Adjusting the thickness of a film with (100) faces to reach a set density of states near the Fermi level in BaSi (Cmcm)

The aim was to find the thickness of a film with (100) faces for which BaSi (Cmcm) has a density of states near the Fermi level of 0.76 states/eV per atom, to a tolerance of 0.03 states/eV per atom. Calculations were carried out with r2SCAN in the unnamed plane-wave code. Runs are available at 4.9, 7.4, 9.9 and 12.3 Å and at no other settings.

The search started at 4.9 Å, where the value obtained was 1.11 states/eV per atom.

An extreme setting was used for the first run, and its value exceeded the target. The remaining candidates therefore all lay to one side of it. Moving to 9.9 Å gave 0.63 states/eV per atom.

The results at 4.9 Å and 9.9 Å bracket the target. A run at the intermediate setting 7.4 Å yielded 0.75 states/eV per atom.

The result is within the tolerance, and no further runs were needed. In total the search took three runs.